Finding the share of Br replaced by I that gives ZnSnBr6 (single layer) the wanted mean nearest-neighbour distance

I want to know at which share of Br replaced by I the mean nearest-neighbour distance of ZnSnBr6 (single layer) comes to 2.841 Å, within 0.010 Å. To find out, I run PBEsol calculations in CP2K 2026.2. The settings at which I am able to carry out runs are 0, 33.3, 66.7 and 100 %.

My first run is at 0 %. The result is 2.614 Å.

My first run used a setting at the end of the range, and its value came out too low. Only settings on one side remain, so I try 66.7 % next, which gives 2.733 Å.

The direction was right and the step too small. At 100 %, further on, the value is 2.835 Å.

The result is close enough to the target, so I end the search after three runs.

For reference, here are all the runs from this section, in the order I carried them out.

```
share replaced (%)  mean nearest-neighbour distance (Å)
0                                                 2.614
66.7                                              2.733
100                                               2.835
```